## The mean nearest-neighbour distance of La2Se2S (P-6m2) as a function of biaxial strain in the (10-10) plane

At what biaxial strain in the (10-10) plane would the mean nearest-neighbour distance of La2Se2S (P-6m2) reach 2.880 Å, within 0.001 Å? Calculations with PET-OMat-S+D3(BJ) in UPET were used to find out. Only a fixed set of settings was available for the simulations: -1.5, -1, -0.5 and 0 %.

The search began at -1.5 %, which gave 2.865 Å. The value so far was too low. Since stretching a crystal usually moves its atoms apart, the next run used -0.5 %, which gave 2.880 Å. The value was within the tolerance of the target, which ended the search after two runs.